## Looking for a target formation energy among crystals of space group Pmmn

Here's the question. We have 16 crystals of space group Pmmn. Which one has a formation energy of -2.02 eV/atom, within 0.08 eV/atom? We calculate the formation energy with MACE-MPA-0 in MACE, one candidate at a time.

Each candidate has a known mean nearest-neighbour distance from earlier calculations. They are listed below.

\begin{tabular}{lr}
\hline
candidate & mean nearest-neighbour distance (Å) \\
\hline
Ni3Si2Ge & 2.37 \\
InPtSn & 2.80 \\
HfNbN2 & 2.23 \\
Cs3CuGe4 & 2.96 \\
ZnCu2O3 & 1.96 \\
Cs3AgGe4 & 3.03 \\
Ni3Sb & 2.57 \\
InAu2Sb & 2.85 \\
WSiGe & 2.63 \\
InBO3 & 1.50 \\
Pd4SiGe & 2.48 \\
Ru3Sb & 2.73 \\
TiAl2N3 & 2.04 \\
Nb2SiC & 2.25 \\
HfNbO4 & 2.05 \\
Cd2SeS & 2.76 \\
\hline
\end{tabular}

We look at earlier results for crystals of space group Pmmn. Those with a larger mean nearest-neighbour distance mostly show a higher formation energy. So we choose with that in mind.

The first run is Cs3AgGe4, and it gives -0.20 eV/atom.

That's above the target. We go for a smaller mean nearest-neighbour distance: TiAl2N3, with 2.04 Å. Result: -1.35 eV/atom.

The value is too high, so we move to a smaller mean nearest-neighbour distance. We take InBO3 (1.50 Å) and get -2.06 eV/atom.

Good. This is the crystal we wanted.